This entry follows a search among 12 crystals that contain oxygen for a minimum direct gap of 4.842 eV, to within 0.100 eV. Each candidate was calculated in turn with r2SCAN in VASP 6.6.1. Below, each candidate is listed with its formation energy as found in earlier calculations.

| candidate | formation energy (eV/atom) |
|---|---|
| InAu2BiO4 (P-3m1) | −0.933 |
| LiScO2 (P4_12_12) | −3.107 |
| YScSi2O7 (C2) | −3.517 |
| Zn2GeO4 (I-42d) | −1.762 |
| Sr2HfTiO6 (C2/m) | −3.613 |
| CsInMo2O8 (P-3m1) | −2.189 |
| LuYAl2O6 (I-42m) | −3.619 |
| HfTiO4 (P-42_1m) | −3.608 |
| Ba3Pb2O7 (I4/mmm) | −2.153 |
| VGaO4 (Cmcm) | −2.356 |
| LiInO2 (P6_3/mmc) | −1.864 |
| Mg6CdO7 (I4/mmm) | −2.713 |

Earlier data on crystals that contain oxygen point the way here. Those with a higher formation energy mostly show a smaller minimum direct gap.

Starting with Zn2GeO4, the calculated minimum direct gap is 2.524 eV. The value falls short, which points to a crystal with a lower formation energy. Next is LiScO2 (−3.107 eV/atom), giving 4.840 eV. That settles it. This crystal is the one looked for, after two runs in total.